This entry records a search among 10 crystals of space group Pbcn for a minimum optical phonon frequency of 37.2 cm⁻¹, within 6.0 cm⁻¹. I run PBEsol in the unnamed code for one candidate at a time.

Below is the mean nearest-neighbour distance of each candidate, taken from earlier calculations.

| candidate | mean nearest-neighbour distance (Å) |
|---|---|
| ZnTe2O5 | 1.923 |
| LaSbO4 | 2.047 |
| W2C | 2.096 |
| GeO2 | 1.876 |
| TaAlO4 | 1.890 |
| SnO2 | 2.041 |
| SiO2 | 1.769 |
| SnS2 | 2.529 |
| NbAlO4 | 1.887 |
| TiO2 | 1.867 |

I rely on a trend seen in earlier results for crystals of space group Pbcn: those with a larger mean nearest-neighbour distance mostly have a lower minimum optical phonon frequency.

The first run, on TaAlO4, gives 87.2 cm⁻¹. Too high, so I move to a larger mean nearest-neighbour distance and pick SnO2 (2.041 Å). The result is 135.7 cm⁻¹. With SnO2 the value went the wrong way, contrary to the rule of thumb. The mean nearest-neighbour distance alone does not decide it, and I go on. To bring the value down I go to a larger mean nearest-neighbour distance: W2C at 2.096 Å gives 104.7 cm⁻¹. That is too high, so I take a crystal with a larger mean nearest-neighbour distance: SnS2, with 2.529 Å. It gives 40.9 cm⁻¹. So this is the one, found after four runs.